**Biaxial strain in the (111) plane and the density of Nb3Si (Pm-3n): locating a target value**

The task is to find the biaxial strain in the (111) plane at which Nb3Si (Pm-3n) has a density of 7.81 g/cm³. A deviation of 0.02 g/cm³ is allowed. Each run is a calculation with r2SCAN, done in VASP. The runs can be done at -2.4, -1.2, 0, +1.2 and +2.4 %. No other settings are possible.

Start with +2.4 %. The calculation returns 7.52 g/cm³.

We have a value that is too low. It is known that stretching a crystal usually lowers its density. This points to 0 % as the next setting. That run gives 7.70 g/cm³.

A straight line through the last two runs reaches the target at about −1.5 %. The nearest setting available is −1.2 %. It gives 7.80 g/cm³.

This meets the target of 7.81 g/cm³ within the tolerance. The search took three runs.

Here are the runs from this exercise, listed in the order they were made.

| strain (%) | density (g/cm³) |
|---|---|
| 2.4 | 7.52 |
| 0 | 7.70 |
| −1.2 | 7.80 |